Question: which of 11 crystals of two elements has a longitudinal speed of sound of 3.708 km/s, within 0.200 km/s? The longitudinal speed of sound is calculated with PBEsol in VASP, one candidate at a time. Values of the mean nearest-neighbour distance from earlier calculations are given for each candidate in the table below.

<table>
<tr><th>candidate</th><th>mean nearest-neighbour distance (Å)</th></tr>
<tr><td>ZrPd3 (Cu3Au type)</td><td>2.806</td></tr>
<tr><td>Re2Si (I4/mmm)</td><td>2.551</td></tr>
<tr><td>SnS2 (I-42d)</td><td>2.411</td></tr>
<tr><td>KW3 (Fm-3m)</td><td>2.824</td></tr>
<tr><td>CoRh (NiAs type)</td><td>2.567</td></tr>
<tr><td>BaSi2 (P6/mmm)</td><td>2.728</td></tr>
<tr><td>Rh3Ru (Cu3Au type)</td><td>2.669</td></tr>
<tr><td>V3Ir (Pm-3n)</td><td>2.435</td></tr>
<tr><td>GeC (zinc blende)</td><td>1.976</td></tr>
<tr><td>CaTl3 (Cu3Au type)</td><td>3.370</td></tr>
<tr><td>Li3Ag (Cu3Au type)</td><td>2.838</td></tr>
</table>

For crystals of two elements, earlier results indicate that the longitudinal speed of sound is mostly lower when the mean nearest-neighbour distance is larger. This is used to select candidates. GeC is taken first. Result: 8.115 km/s. Too high. Moving to a larger mean nearest-neighbour distance, Li3Ag (2.838 Å) is calculated next and gives 3.664 km/s. The target of 3.708 km/s is met by Li3Ag, at 3.664 km/s. Total: two runs.